## The minimum direct gap of crystals that contain zinc and a search for a target value

Which of 16 crystals that contain zinc has a minimum direct gap of 3.55 eV, within 0.09 eV? We calculate the minimum direct gap with HSE06@PBE in GPAW, one candidate at a time. The geometry of each crystal was relaxed earlier, using PBE. Each candidate comes with a known mean atomic mass, listed here:

```
candidate           mean atomic mass (u)
MgZn3S4 (Cm)                          44
Zn2Cd2SeS3 (Pm)                       66
K2ZrZnO4 (F-43m)                      37
ZnHgS2 (R3m)                          83
HfZn2O4 (spinel)                      53
MgZn3SeS3 (Pm)                        49
MgZnCd2Te4 (Cm)                      103
Zn3SeS2 (P3m1)                        57
MgZn3Se2S2 (P3m1)                     55
Mg3Zn5O8 (C2)                         33
ZnIn4CdO8 (F-43m)                     55
K2ZrZnSe4 (F-43m)                     69
ZnSnO3 (R3c)                          46
Zn2SiSnO6 (R3)                        37
Mg2Zn2TeSe3 (Fmm2)                    68
Mg4ZnS5 (I4/m)                        32
```

Earlier results for crystals that contain zinc link the two properties the opposite way: a higher mean atomic mass mostly comes with a smaller minimum direct gap. This holds for crystals that contain zinc, and we use it to guide the choice.

First up is MgZn3SeS3, with a minimum direct gap of 2.94 eV. That is too low. So next we pick a crystal with a lower mean atomic mass: K2ZrZnO4, at 37 u. It gives 3.54 eV. The search is over after two runs: this crystal is the one we were looking for.